At which share of Zn replaced by Al does the distance to the site's neighbours of Zn2TeSe (P3m1) come to 2.558 Å, within 0.003 Å? This is determined here by calculations with PET-OMAD-S, carried out in UPET. Only the settings 0, 5.56, 12.5 and 25 % were available for the runs.

At 12.5 %, the first calculation gives a value of 2.572 Å. As the result is too high and the direction of change is not yet known, we try 25 % next and obtain 2.607 Å. A linear estimate from the last two results places the target near 7.5 %, so the next run is at 5.56 %, the closest available setting. It yields 2.557 Å. This is within the tolerance of the target, so the search ends here.

All runs are collected in the following table in the order in which they were carried out.

| share replaced (%) | mean distance to neighbours (Å) |
|---|---|
| 12.5 | 2.572 |
| 25 | 2.607 |
| 5.56 | 2.557 |